# Which of the films with (110) faces has the required ionisation energy

Target: an ionisation energy of 7.9 eV, within 0.1 eV, among 11 films with (110) faces. Candidates were calculated one by one with WC in Quantum ESPRESSO. The geometries used here come from an earlier relaxation with PBEsol.

Previous calculations provide the band gap for every candidate, listed below.

```
candidate        crystal structure                    film  band gap (eV)
GaAlN2(110)                      –  8 Å, Al at the surface           0.98
SiO2(110)                   rutile                  14.8 Å           3.85
ZrO2(110)                        –  7 Å, Zr at the surface           3.26
Si(110)                    diamond         5.8 Å, H-capped           1.39
Zr3W2O10(110)                    –   7 Å, W at the surface           0.31
AlSb(110)              zinc blende                  10.9 Å           0.45
Cs2PtBr6(110)                    –  8 Å, Br at the surface           1.64
Sc4AlN5(110)                  C2/m                   8.8 Å           0.69
AlN(110)               zinc blende                   6.2 Å           2.47
Y2Si2O7(110)                  C2/m                  16.1 Å           4.31
Cs2PtI2Br4(110)                  –   8 Å, I at the surface           0.90
```

Among earlier results for films with (110) faces, those with a larger band gap mostly have a higher ionisation energy, which guides the choice here. The search starts with Sc4AlN5(110), giving 3.2 eV. Below the target, hence a larger band gap: SiO2(110), with 3.85 eV, gives 7.9 eV. This is the crystal sought, so the search ends here.